Locating the biaxial strain in the (0001) plane at which ZnTe (wurtzite) reaches a target volume per atom

ZnTe (wurtzite): the biaxial strain in the (0001) plane is sought at which the volume per atom equals 28.810 Å³ within 0.100 Å³. Runs use PBEsol in VASP. The available settings are limited to -1.5, 0, +1.5 and +3 %.

The search begins at +1.5 %, with a result of 28.567 Å³. The result so far is too low, and stretching a crystal usually gives it more volume. This points to +3 %, which gives 29.192 Å³. Settings +1.5 % and +3 % are neighbours, and the target 28.810 Å³ falls between their results. Both lie outside the tolerance, so no setting is accepted. +1.5 % comes closest, with 28.567 Å³. By linear interpolation the target corresponds to roughly +2.1 %.